## Identification of a crystal with a prescribed mean nearest-neighbour distance among crystals of space group P2 that contain tin

To identify which of 10 crystals of space group P2 that contain tin reaches a mean nearest-neighbour distance of 2.46 Å within 0.04 Å, the mean nearest-neighbour distance is calculated candidate by candidate with r2SCAN as implemented in GPAW.

For all candidates the mean atomic mass is available beforehand, as given below.

| candidate | mean atomic mass (u) |
|---|---|
| GeSn3Pb4 | 157.19 |
| Hf2GeSnO8 | 56.36 |
| Hf3SnO8 | 65.18 |
| AgAuSn6Bi2 | 143.51 |
| Ge3SnO8 | 38.72 |
| HfGe2SnO8 | 47.54 |
| AuPdSn6Bi2 | 143.36 |
| Si4GeSn3 | 67.64 |
| Si10GeSn5 | 59.19 |
| ZrWSn2Se4S4 | 79.72 |

Earlier results for crystals of space group P2 that contain tin show that those with a higher mean atomic mass mostly have a larger mean nearest-neighbour distance. This trend was used to guide the choice of candidates.

1. The first candidate is ZrWSn2Se4S4, for which a mean nearest-neighbour distance of 2.52 Å is obtained.
2. This result is too high, so a crystal with a lower mean atomic mass is taken next: Si4GeSn3, with a mean atomic mass of 67.64 u. It gives 2.49 Å.

This crystal meets the target within the tolerance and is thus the one being looked for.